Task: among 12 films that contain selenium, find one with a minimum direct gap of 1.3 eV to within 0.1 eV. Candidates are calculated one after another with PBEsol in GPAW 26.7.0. Earlier calculations give the mean nearest-neighbour distance for all candidates, collected in this table.

```
candidate,crystal structure,film,mean nearest-neighbour distance (Å)
Hg2SeS(11-20),P3m1,8.5 Å,2.52
Pb3SeS2(11-20),P-3m1,4.2 Å,2.71
SnPb2TeSe2(010),Imm2,12.4 Å,2.88
GeSn2Te2Se(11-20),P3m1,4.3 Å,2.75
BaSeS(010),Cc,4.8 Å,2.50
MgCdSeS(11-20),R3m,6.2 Å,2.45
ZnHgSeS(11-20),P3m1,6.0 Å,2.38
GeSnTeSe(110),P4mm,11.8 Å,2.67
CsBSe3(001),P2_1/c,8.9 Å,2.33
Ge2SnTe2Se(11-20),P3m1,8.4 Å,2.72
CdSe(10-10),wurtzite,7.5 Å,2.56
Sn2PbSe2S(10-10),P-3m1,7.3 Å,2.74
```

Earlier results for films that contain selenium show that those with a larger mean nearest-neighbour distance mostly have a smaller minimum direct gap, which helps pick the next candidate.

The first run is GeSnTeSe(110), giving 0.6 eV. Below target. Next is MgCdSeS(11-20), with a smaller mean nearest-neighbour distance (2.45 Å). Result: 2.1 eV. From a straight line through the last two results, we'd want a mean nearest-neighbour distance near 2.57 Å. CdSe(10-10) comes nearest (2.56 Å) and gives 1.3 eV. This one fits 1.3 eV within the tolerance, so the search ends here after three runs.